## On the biaxial strain in the (0001) plane required for a given mean nearest-neighbour distance in CoAg3 (P-6m2)

This page records a search for the biaxial strain in the (0001) plane that brings the mean nearest-neighbour distance of CoAg3 (P-6m2) to 2.7695 Å (tolerance 0.0006 Å), using PBE as implemented in GPAW 26.7.0. Only the following settings can be computed: -2, -1, 0, +1 and +2 %.

Starting at 0 %, the calculation returns 2.7664 Å. The result up to this point is too low. Given that stretching a crystal usually moves its atoms apart, the setting +2 % is taken next, and it gives 2.7713 Å. A linear estimate from the last two results places the target near +1.3 %, so the next run is made at +1 %, yielding 2.7685 Å. The search ends without a setting that satisfies the tolerance. The target, 2.7695 Å, falls between the results for the adjacent settings +1 % and +2 %. Of these, +1 % comes closest, giving 2.7685 Å. Interpolating linearly, the target would be reached at approximately +1.4 %.

The table below lists each run described above, in the sequence in which it was performed.

| strain (%) | mean nearest-neighbour distance (Å) |
|---|---|
| 0 | 2.7664 |
| 2 | 2.7713 |
| 1 | 2.7685 |